The task is to determine the thickness of a film with (001) faces that brings the mean nearest-neighbour distance of Nb (bcc) to 2.775 Å, allowing a deviation of 0.001 Å. Each run is an EAM calculation in LAMMPS. Consider only 4.9, 8.2, 11.4 and 14.7 Å, since runs at any other setting are not possible here.

Start with 8.2 Å. The result is 2.778 Å. Too high. To learn which way to move, a second run follows at 4.9 Å, giving 2.775 Å. The value is accepted. In total, two runs were made.